**Finding the biaxial strain in the (0001) plane that gives SiGe (R-3m) a set density**

The task: find the biaxial strain in the (0001) plane that gives SiGe (R-3m) a density of 3.99 g/cm³, within 0.01 g/cm³. We calculate with PBEsol in VASP. The runs exist for -1, -0.5, 0, +0.5 and +1 %, and for no other settings.

The search starts at 0 %, with a result of 3.93 g/cm³. Our current result is too low. Because stretching a crystal usually lowers its density, we choose -0.5 % next. That run gives 3.96 g/cm³.

Fit a straight line to the last two points. It predicts the target at about -1.00 %. At -1 %, the nearest setting, we obtain 4.00 g/cm³. This is close enough. We end the search here.

For reference, the table collects all runs in order.

| strain (%) | density (g/cm³) |
|---|---|
| 0 | 3.93 |
| -0.5 | 3.96 |
| -1 | 4.00 |